The task is to find the strain along [11-20] under uniaxial stress at which the density of Al3Sb2As (P3m1) reaches 4.026 g/cm³, to within 0.006 g/cm³. Calculations with PET-OMat-S in UPET 0.3.1 are used to answer it. For this study, calculations are possible at -3, -1.5, 0, +1.5 and +3 % and at no other setting.

At -1.5 % the result is 3.990 g/cm³. The result stands too low, and stretching a crystal usually lowers its density. On that basis -3 % is chosen next and gives 4.024 g/cm³. The result is within tolerance of the target of 4.026 g/cm³, and the search closes here.